Target: a minimum direct gap of 5.1 eV, within 0.2 eV. Candidates: 11 crystals of three elements. Each is calculated in turn with evGW0@PBEsol in VASP. Geometries were not relaxed here. They were taken from a relaxation with HSE06. The mean atomic mass is known for all candidates and is given here.

\begin{tabular}{lrr}
\hline
candidate & structure & mean atomic mass (u) \\
\hline
AlInAs2 & P3m1 & 72.9 \\
W3MoO12 & I4mm & 52.5 \\
GaAlAs2 & P3m1 & 61.6 \\
Ge2Bi2Te5 & Cm & 133.5 \\
InAgO2 & P6\_3/mmc & 63.7 \\
NbAlO4 & C2/m & 30.6 \\
CdSiP2 & I-42d & 50.6 \\
GaCuS2 & I-42d & 49.3 \\
Ga2B3N5 & Cm & 24.2 \\
ScAgO2 & P6\_3/mmc & 46.2 \\
AlAgO2 & P6\_3/mmc & 41.7 \\
\hline
\end{tabular}

For crystals of three elements, earlier results indicate that the minimum direct gap is mostly smaller where the mean atomic mass is higher. The search uses this to decide which candidate to try.

InAgO2 is calculated first. It gives 2.4 eV. Below the target. A lower mean atomic mass is needed, so Ga2B3N5 comes next, with 24.2 u. Its result is 5.1 eV. This crystal meets the target. Done.